Target: a minimum optical phonon frequency of 187.23 cm⁻¹, within 3.00 cm⁻¹, among 16 crystals of space group Cm. Each candidate is calculated in turn with PBEsol in VASP.

For each candidate, the bulk modulus is already known from earlier calculations:

\begin{tabular}{lr}
\hline
candidate & bulk modulus (GPa) \\
\hline
AlGaIn2Sb4 & 46.1 \\
In4As2PN & 67.0 \\
Al3GaSb3P & 59.1 \\
Y2ScInN4 & 175.1 \\
CaMg2ZnCd2Se6 & 47.4 \\
Al2GaSb2N & 73.7 \\
AlB3As2P2 & 118.5 \\
NaPTeH2O3 & 21.5 \\
Al4As3P & 75.7 \\
In4SbAsP2 & 55.9 \\
Bi3SbTe3S3 & 25.7 \\
AlGaB2N4 & 260.0 \\
Al2CdSnSb4 & 47.0 \\
AlIn2AsP2 & 68.8 \\
Al2GaInSb4 & 50.5 \\
InAlN2 & 164.6 \\
\hline
\end{tabular}

Guided by earlier results for crystals of space group Cm, where a higher bulk modulus mostly came with a higher minimum optical phonon frequency, the search picks candidates accordingly. A first calculation for CaMg2ZnCd2Se6 returns 27.54 cm⁻¹. Too low. Moving to a higher bulk modulus, the next candidate is AlGaB2N4 (260.0 GPa), which gives 188.51 cm⁻¹. That matches the target of 187.23 cm⁻¹, and the search ends after two runs.